Among 9 crystals that contain aluminium, I look for a volume per atom of 10.7 Å³ within 0.6 Å³. Each candidate is calculated in turn with SevenNet-0 in SevenNet.

Each candidate's mean atomic mass is known in advance, as listed in the following table.

<table>
<tr><th>candidate</th><th>mean atomic mass (u)</th></tr>
<tr><td>AlInO3 (R3c)</td><td>38</td></tr>
<tr><td>AlGa3InP5 (Imm2)</td><td>51</td></tr>
<tr><td>Y6ScAlN8 (C2/m)</td><td>45</td></tr>
<tr><td>Rb2Al2Sb2O7 (P-3m1)</td><td>45</td></tr>
<tr><td>Al4Ni (R-3m)</td><td>33</td></tr>
<tr><td>ScAlSnPbO6 (R3)</td><td>49</td></tr>
<tr><td>AlInAsP (R3m)</td><td>62</td></tr>
<tr><td>Ba3Ca3AlBiO2 (P-4m2)</td><td>80</td></tr>
<tr><td>Sc7AlN8 (C2/m)</td><td>28</td></tr>
</table>

In earlier results for crystals that contain aluminium, candidates with a higher mean atomic mass mostly showed a larger volume per atom. I choose the next candidate accordingly.

For the first candidate, Ba3Ca3AlBiO2, the calculation gives 28.7 Å³. Since the value is too high, the next candidate should have a lower mean atomic mass. I take Al4Ni (33 u), which yields 14.9 Å³. Too high. A crystal with a lower mean atomic mass comes next, namely Sc7AlN8 at 28 u, which gives 11.1 Å³. The value agrees with 10.7 Å³ within the tolerance, so this crystal is the answer to the search.